# Finding the share of Si replaced by Sn at which HfSi3O8 (C2) attains a chosen mean nearest-neighbour distance

I sought the share of Si replaced by Sn at which the mean nearest-neighbour distance of HfSi3O8 (C2) reaches 1.76 Å within 0.02 Å, using PBE calculations in VASP. Calculations can be carried out only at the following settings: 0, 33.3, 66.7 and 100 %.

I started the search at 66.7 %, which gave 1.82 Å. The result is too high, but one point cannot show the direction of change, so I added a run at 33.3 %. This gave 1.73 Å. For the adjacent settings 33.3 % and 66.7 %, the results enclose 1.76 Å but remain outside the tolerance. I found the closest agreement for 33.3 %, with 1.73 Å. Linear interpolation between 33.3 % and 66.7 % suggests that the target corresponds to about 44 %.